### Determination of the pressure that gives Zn4TeS3 (Cm) the required minimum direct gap

The question addressed here is which pressure gives Zn4TeS3 (Cm) a minimum direct gap of 0.95 eV, with a tolerance of 0.01 eV. The answer is obtained from PBE+D3(BJ) calculations in Quantum ESPRESSO 7.5. The geometries were taken from an earlier relaxation carried out with PBE. Runs can be carried out at 0, 2, 4, 6 and 8 GPa only.

An initial calculation at 0 GPa yields 0.80 eV.

With the first run placed at the limit of the range and its value below the target, the choice of direction is fixed. The workflow proceeds to 4 GPa, for which the result is 0.95 eV.

The deviation from 0.95 eV is within the tolerance. The search is therefore complete after two runs.